**How to pick, from crystals of four elements, a crystal with a given volume per atom**

Here we search among 15 crystals of four elements for a crystal with a volume per atom of 28.09 Å³, give or take 0.80 Å³. Each candidate is calculated separately with PBEsol in VASP. For each candidate the mean atomic mass is known in advance, as the following table shows.

```
candidate,structure,mean atomic mass (u)
Ca5EuH9Br3,P1,33.4
Ba2V3Tl5O12,P-42m,74.6
HgC2S2N2,C2/m,45.2
La2BrClO2,P4mm,70.9
Cs2AgSbBr6,Fm-3m,97.5
Cs2AgBiBr6,Fm-3m,106.2
LiLaSO,P4/nmm,48.5
Ba4ZrHf3O12,C2/m,68.4
La4Ag3AuSb8,P-42m,128.1
LaRuAsO,P4/nmm,82.7
ZnCdTeSe,Pmn2_1,96.1
HfIn4SiO6,C2,63.5
LaAl2Ru2B,P4/mmm,67.6
LaBi2ClO4,P4/mmm,82.0
Ba3Sr5Ti8O24,P2,40.4
```

A helpful pattern comes from earlier results for crystals of four elements: when the mean atomic mass is higher, the volume per atom is mostly larger too. We use this to decide where to look.

For Cs2AgSbBr6, the first candidate, the result is 34.04 Å³.

This is too high, so we next try a crystal with a lower mean atomic mass: Ba2V3Tl5O12, whose mean atomic mass is 74.6 u. It gives 27.37 Å³.

With this result we have found the crystal we were after, and no further calculations are needed. In total, the search for 28.09 Å³ took two runs.